Locating the strain along [100] under uniaxial stress at which HgO (Pnma) attains a given minimum direct gap

The aim here is to find the strain along [100] under uniaxial stress for which HgO (Pnma) has a minimum direct gap of 1.491 eV, within 0.005 eV, using LDA (VWN) calculations in FLEUR. The calculations start from structures that had been relaxed with r2SCAN+D3(BJ). Runs are limited to -1.5, -0.75, 0, +0.75 and +1.5 %, and no intermediate settings are available.

The initial calculation at 0 % yields 1.453 eV. As the result is too low and the direction of change is not yet known, a second calculation follows at −0.75 %. It yields 1.477 eV. A linear estimate from the last two results places the target near −1.19 %. We therefore run at −1.5 %, the closest available setting, and obtain 1.501 eV. Between the neighbouring settings −1.5 % and −0.75 % the result passes the target of 1.491 eV, but neither of them falls within the tolerance. Of the two, −1.5 % comes closest, with 1.501 eV. Interpolating linearly, the target would be reached at about −1.19 %.